At which biaxial strain in the (110) plane does the density of SrCaNi8Sn4 (I422) come to 7.752 g/cm³, within 0.006 g/cm³? We determine this with PBEsol in VASP. The available settings are 0, +0.8, +1.6 and +2.4 %, and no others.

Our first run uses 0 % and returns 7.789 g/cm³. The value so far is too high. Since stretching a crystal usually lowers its density, the next run moves to +0.8 %, which gives 7.752 g/cm³. This lies within the tolerance of the target, so the search ends.